There are 11 crystals of space group Cmcm to choose from. We want one whose band gap is 7.38 eV, within 0.20 eV, and we calculate one candidate at a time with PBE0@PBE in GPAW 26.7.0. The crystal structures were relaxed beforehand with r2SCAN, a different method from the one used for these values. The table below gives the mean atomic mass of each candidate, which is known in advance.

\begin{tabular}{lr}
\hline
candidate & mean atomic mass (u) \\
\hline
CsYHgS3 & 86.4 \\
MgSO4 & 20.1 \\
CsYHgSe3 & 109.9 \\
BiPSe4 & 92.6 \\
Y2HfO5 & 54.5 \\
BiPS4 & 61.4 \\
Ca4BiSbO & 72.4 \\
Y3NbO7 & 42.9 \\
BiPO4 & 50.7 \\
MgHf2O5 & 57.7 \\
K2TeOF4 & 37.2 \\
\hline
\end{tabular}

Among crystals of space group Cmcm, a higher mean atomic mass has mostly gone with a smaller band gap in earlier results. This helps us decide which candidate to try.

Our first calculation is for Y2HfO5. The band gap is 6.63 eV. We are below the target, so the next crystal should have a lower mean atomic mass. Y3NbO7 fits, with 42.9 u, and gives 5.55 eV. For Y3NbO7 the value went the wrong way, although the rule of thumb said otherwise. The mean atomic mass alone does not decide the outcome, and we continue. We are below the target, so the next crystal should have a lower mean atomic mass. MgSO4 fits, with 20.1 u, and gives 8.69 eV. Drawing a straight line through the last two results, we expect the target near a mean atomic mass of 29.6 u. The closest remaining candidate is K2TeOF4 at 37.2 u, and it gives 7.29 eV. K2TeOF4 gives 7.29 eV, and the target is met. In all, four runs were needed.